Here the question is which crystal among 9 films with (10-10) faces reaches a maximum atomic spin moment of 3.13 μB, within 0.10 μB. We calculate the maximum atomic spin moment candidate by candidate with PBEsol in SIESTA 5.4.2. All calculations start from structures that were relaxed with PBE in a previous step.

The table below lists the density of states near the Fermi level of every candidate, taken from earlier calculations.

```
candidate       crystal structure                   film  DOS within 0.2 eV of the Fermi level (states/eV per atom)
Co2Pd(10-10)             P6_3/mmc                 14.5 Å                                                      1.307
Co2Rh(10-10)            CdI2 type                  6.8 Å                                                      1.384
CoRh(10-10)                  R-3m                  6.1 Å                                                      1.641
NbMnAs2(10-10)              P-3m1                  6.2 Å                                                      0.558
CrSb(10-10)             NiAs type                 13.9 Å                                                      0.514
CoRu(10-10)                 P-3m1                  4.6 Å                                                      1.409
MnCdTe2(10-10)              P-3m1                  3.7 Å                                                      0.384
Zr2VN3(10-10)                   –  8 Å, V at the surface                                                      0.612
NiAu(10-10)                  R-3m                  6.5 Å                                                      1.600
```

Among films with (10-10) faces, earlier results show that the maximum atomic spin moment is mostly smaller when the density of states near the Fermi level is higher, which gives us a sensible order in which to test the candidates. We start with Co2Pd(10-10), whose maximum atomic spin moment comes out as 2.04 μB. Since we are below the target, the next candidate should have a lower density of states near the Fermi level. We choose Zr2VN3(10-10), whose density of states near the Fermi level is 0.612 states/eV per atom, and get 1.01 μB. The result for Zr2VN3(10-10) moved away from the target, against the rule of thumb, so the density of states near the Fermi level is not all that counts. We continue the search. Because the value is below the target, we look for a lower density of states near the Fermi level and take MnCdTe2(10-10) (0.384 states/eV per atom). Its result is 4.32 μB. A straight line through the last two results puts the target at a density of states near the Fermi level of about 0.466 states/eV per atom. Nearest remaining: CrSb(10-10) (0.514 states/eV per atom), which gives 3.19 μB. This matches the target of 3.13 μB, so the search stops after four runs.